Which of the crystals that contain titanium meets a volume per atom target

Question: which of 16 crystals that contain titanium has a volume per atom of 15.704 Å³, within 0.400 Å³? The volume per atom is calculated for one candidate at a time with PBEsol in VASP.

Known in advance for all candidates: the mean atomic mass.

```
candidate	structure	mean atomic mass (u)
Hf3Ti2W3C4	P3m1	103
Ti2Ni3PdSi2	Pmm2	54
Ti2NbCN2	I4/mmm	38
Ti3Si3N8	R3	24
Sc6TiTe2	P-62m	64
Ti2TaNbN4	Pmm2	53
TiPtSi	Pnma	90
HfTiSi	half-Heusler	85
Ti2NbCN2	Imm2	38
MgTiNi2Bi2	R3m	101
TiGe	CsCl type	60
TiTaMo4	Cmmm	102
Ti2VC2N	I4mm	31
Ti2CuW3	C2	118
Ti3Co2Si3	Cmcm	43
Hf2Ti2CN	P2	80
```

Among crystals that contain titanium, those with a higher mean atomic mass have mostly had a larger volume per atom in earlier results. The choice follows this trend.

The first candidate, Ti3Co2Si3, gives 13.257 Å³. A higher mean atomic mass should raise the result. Candidate TiGe (60 u) gives 15.652 Å³. This crystal is the one sought. Search complete.